The goal is a volume per atom of 13.308 Å³ for Y3Sc2InN6 (Cm), within 0.040 Å³. We change the biaxial strain in the (001) plane and calculate the volume per atom with PBEsol, using Quantum ESPRESSO 7.5. The available settings are -2, -1, 0, +1 and +2 %. No other values can be used.

The first run is at +1 %. It gives 13.192 Å³.

The value so far is too low. Since stretching a crystal usually gives it more volume, we move to +2 %. It gives 13.378 Å³.

No setting meets the tolerance. The neighbouring settings +1 % and +2 % give results on either side of 13.308 Å³. The better of the two is +2 %, at 13.378 Å³. Linear interpolation puts the target near +1.6 %.